Calculations with r2SCAN+D3(BJ)-ATM in the unnamed plane-wave code were used to determine the strain along [100] under uniaxial stress for which Al2GaInN4 (I-4) reaches a transverse strain of 0.6 %, within 0.1 %. The available runs are restricted to -2.4, -1.2, +1.2 and +2.4 %, and intermediate settings were not computed.

At −1.2 %, the starting point, the result is 0.4 %. So far the result is too low. Because a crystal that is stretched in one direction usually shrinks across it, the search continued with −2.4 % and obtained 0.9 %. No setting meets the tolerance. The target of 0.6 % lies between the results at the neighbouring settings −2.4 % and −1.2 %, but neither is close enough. The nearest is −1.2 %, with 0.4 %, and a straight line between the two results reaches the target at about −1.7 %.